For SiC (zinc blende), the pressure is sought at which the volume per atom amounts to 9.906 Å³, with a tolerance of 0.020 Å³. Calculations with PET-MAD-S 1.6 in UPET serve to find it. The settings open to calculation are restricted to 0, 2.5, 5, 7.5 and 10 GPa.

The starting point is 0 GPa, for which 10.348 Å³ is found. Because the current result is too high and pressure lowers the volume per atom, the search proceeds to 5 GPa. The value found there is 10.108 Å³. A straight line drawn through the last two points meets the target at about 9.2 GPa. The next run is carried out at the nearest available setting, 10 GPa, with the result 9.893 Å³. With this result the target of 9.906 Å³ is reached within the tolerance, and the search is ended.